## Adjusting share of As replaced by P to set the formation energy of Al3Ga2InAs6 (Cm)

The aim was a formation energy of −0.440 eV/atom for Al3Ga2InAs6 (Cm), with a tolerance of 0.005 eV/atom, reached by varying the share of As replaced by P. All runs were done in UPET at the PET-OMat-S level. Runs were available for 0, 16.7, 66.7, 83.3 and 100 %, and only for these.

The first run, at 16.7 %, gave −0.390 eV/atom. Since the result was too high and a single run gave no direction, a second run followed at 0 %. The result was −0.374 eV/atom. A linear estimate from the last two runs put the target at about 69 %. The run was made at 66.7 %, the closest setting available, and gave −0.441 eV/atom. This lay close enough to −0.440 eV/atom, and the search was ended after three runs.

Every run mentioned above appears in the table that follows, ordered as it was carried out.

| share replaced (%) | formation energy (eV/atom) |
|---|---|
| 16.7 | −0.390 |
| 0 | −0.374 |
| 66.7 | −0.441 |